The task was to identify which of 12 crystals of two elements has a volume per atom of 10.333 Å³ within 0.700 Å³. The volume per atom was computed successively for individual candidates with PW91 in VASP 6.6.1. The known values of the mean atomic mass for the candidates are given in the following table.

| candidate | mean atomic mass (u) |
|---|---|
| Si3Ge5 (P3m1) | 56 |
| CoRh (CsCl type) | 81 |
| HfO2 (P4_2/nmc) | 70 |
| RuO2 (rutile) | 44 |
| Nb3In (Pm-3n) | 98 |
| AlMo (R-3m) | 61 |
| HfS2 (fluorite) | 81 |
| CaTe (rock salt) | 84 |
| Li2Ag (R3m) | 41 |
| W2Mo (Fmmm) | 155 |
| CuI (zinc blende) | 95 |
| TiC (rock salt) | 30 |

The choice of candidates was guided by earlier results for crystals of two elements, in which a higher mean atomic mass mostly goes with a larger volume per atom.

The first candidate, W2Mo, gives a volume per atom of 16.120 Å³. Since the result is too high, Nb3In, whose mean atomic mass is lower at 98 u, was calculated next, giving 18.881 Å³. Contrary to the rule of thumb, the result for Nb3In moved away from the target, indicating that the mean atomic mass is not the only factor. As the result exceeds the target, we turned to a crystal with a lower mean atomic mass, namely Si3Ge5 (56 u), which yields 22.560 Å³. The result for Si3Ge5 runs counter to the rule of thumb, and the mean atomic mass therefore cannot be the only consideration. As the result exceeds the target, we turned to a crystal with a lower mean atomic mass, namely TiC (30 u), which yields 10.188 Å³. As this value matches the target within the tolerance, the search ends with this crystal, after four runs in total.